At which biaxial strain in the (11-20) plane does the minimum direct gap of LaYO3 (P3m1) reach 4.399 eV, within 0.009 eV? This is answered here by calculations with PBE in VASP. For reference, the available settings are -3.6, -2.4, -1.2 and 0 %, and no others.

We begin at 0 %, which gives 4.439 eV. A value above the target at the outermost setting leaves settings on one side only. The next, −2.4 %, yields 4.335 eV. A straight line through the last two runs reaches the target at about −0.9 %. The nearest available setting is −1.2 %, which gives 4.397 eV. This lies within the tolerance, so the search ends after three runs.